Using PBEsol in Quantum ESPRESSO, we looked for the pressure at which the density of Mg2Cd4Te3Se3 (P3m1) equals 5.29 g/cm³ to within 0.03 g/cm³. The settings open to us are 0, 1.5, 3 and 6 GPa, and no runs are possible in between.

The first run, at 0 GPa, gives 5.04 g/cm³. Our current value is too low. Physics points the way here: pressure raises the density. Following that, we moved to 1.5 GPa and obtained 5.20 g/cm³.

Drawing a straight line through the last two results puts the target near 2.3 GPa, so we run at 3 GPa, the closest setting available, and get 5.35 g/cm³. No available setting gives a result within the tolerance. The target, 5.29 g/cm³, falls between what 1.5 GPa and 3 GPa produce, and these two are neighbours in the range. Of them, 3 GPa comes closest at 5.35 g/cm³. Interpolating linearly between the two results puts the target at roughly 2.4 GPa.